Among 10 crystals of three elements, we look for one with a bulk modulus within 8.0 GPa of 52.0 GPa. Calculations with PET-MAD-S 1.6 in UPET 0.3.1 are run for one candidate at a time. The volume per atom of the candidates, from earlier calculations, is as follows.

```
candidate                  volume per atom (Å³)
CaPb2P2 (P-3m1)                           27.83
SrMoO3 (cubic perovskite)                 12.52
CuAg2Sn (P2_1/m)                          17.32
Zr2VN3 (P-6m2)                            11.11
TiV2C3 (Immm)                              9.31
SrMg2P2 (P-3m1)                           23.22
Hf2MoN3 (P-3m1)                           11.14
MgZn3O4 (P-43m)                           11.80
MoSn3S8 (R-3m)                            23.62
Ge7SnPb4 (P3m1)                           30.14
```

Earlier results for crystals of three elements show that those with a larger volume per atom mostly have a lower bulk modulus. This guides the choice.

The first candidate is TiV2C3, with a bulk modulus of 232.9 GPa.

Since the value is too high, we choose MoSn3S8, whose volume per atom is larger, at 23.62 Å³. Its result is 41.0 GPa.

A straight line through the last two results puts the target at a volume per atom of about 22.80 Å³. Among the remaining candidates, SrMg2P2 comes nearest, with 23.22 Å³, and gives 53.8 GPa.

This crystal meets the target of 52.0 GPa within the tolerance, so it is the one we wanted.